Screening point defects in crystals that contain oxygen by change in volume per atom

Here is the search for a change in volume per atom of 1.939 %, within 0.300 %, among 9 point defects in crystals that contain oxygen. Each candidate was calculated in turn with r2SCAN in the unnamed plane-wave code. For each candidate, the distance to the site's neighbours is known from previous calculations:

| candidate | crystal structure | defect | mean distance to neighbours (Å) |
|---|---|---|---|
| CaCuO2 | P4/mmm | Sc-doped, cell of 32 atoms | 2.32 |
| Na2MgC2O6 | R-3 | Cl-doped, cell of 44 atoms | 2.42 |
| CdSnO3 | Pnma | Bi-doped, cell of 40 atoms | 2.18 |
| Ca2SiO4 | I4/mmm | Se-doped, cell of 35 atoms | 2.31 |
| SrCuO2 | P4/mmm | F-doped, cell of 32 atoms | 2.08 |
| LaAsO4 | I4_1/a | Ge-doped, cell of 24 atoms | 1.76 |
| Ba2In2O5 | Ima2 | Pb-doped, cell of 36 atoms | 2.29 |
| GeO2 | P4_2/mnm | Se-doped, cell of 48 atoms | 1.99 |
| PbTiO3 | P4mm | Ge-doped, cell of 30 atoms | 2.44 |

The guide here was a trend from earlier results for point defects in crystals that contain oxygen, in which a larger distance to the site's neighbours mostly comes with a larger change in volume per atom. F-doped SrCuO2 came first and gave 0.819 %. That is too low, so the next candidate needed a larger distance to the site's neighbours: Bi-doped CdSnO3, with 2.18 Å. It gave 2.080 %. Since this is within the tolerance, this crystal is the answer, found after two runs.